From a set of 11 crystals of three elements, a crystal with a Fermi velocity of 3.4 ×10⁵ m/s, within 0.2 ×10⁵ m/s, is to be found. For this, PBEsol calculations in VASP 6.6.1 are carried out on one candidate after another.

For each candidate, the mean nearest-neighbour distance has already been calculated. The values are as follows.

| candidate | mean nearest-neighbour distance (Å) |
|---|---|
| Nb2FeRu (P4/mmm) | 2.656 |
| InAuPd2 (P4/mmm) | 2.815 |
| AlCoNi (P3m1) | 2.459 |
| Sc2GaCo (P4/mmm) | 2.736 |
| AlCuGe (half-Heusler) | 2.525 |
| LuGa2Pt (P4/mmm) | 2.844 |
| LiCoO2 (P4/mmm) | 1.872 |
| AlNiRu2 (F-43m) | 2.554 |
| MnBe2Co (Heusler) | 2.272 |
| Co2NiPt (Pmmm) | 2.431 |
| TaWGe (I4mm) | 2.744 |

For crystals of three elements, the Fermi velocity is mostly higher where the mean nearest-neighbour distance is larger, according to earlier results. This relation informs the selection. The first candidate is TaWGe, with a calculated Fermi velocity of 4.7 ×10⁵ m/s. Since the value exceeds the target, the next candidate should have a smaller mean nearest-neighbour distance. The calculation for AlNiRu2, whose mean nearest-neighbour distance is 2.554 Å, gives 1.6 ×10⁵ m/s. The straight line defined by the two most recent results reaches the target at a mean nearest-neighbour distance near 2.664 Å. Accordingly, Nb2FeRu is calculated next, its mean nearest-neighbour distance of 2.656 Å being the closest among those left. The result is 3.3 ×10⁵ m/s. This crystal is therefore the one sought, and the search ends here.